The question here is at which pressure the lattice parameter a of MgSnTeSe (P-6m2) reaches 4.515 Å, within 0.002 Å. Calculations with LDA in SIESTA are used to answer it. The available settings are limited to 0, 0.5, 1 and 1.5 GPa, and no runs are possible between or beyond them.

A first run at 0 GPa gives 4.529 Å. So far the result is too high. It is known that pressure usually shortens the lattice parameters, and this points to 0.5 GPa as the next setting. That run gives 4.514 Å. The value falls within the tolerance of the target, which completes the search in two runs. By interpolation between the runs, the setting for exactly 4.515 Å is about 0.467 GPa.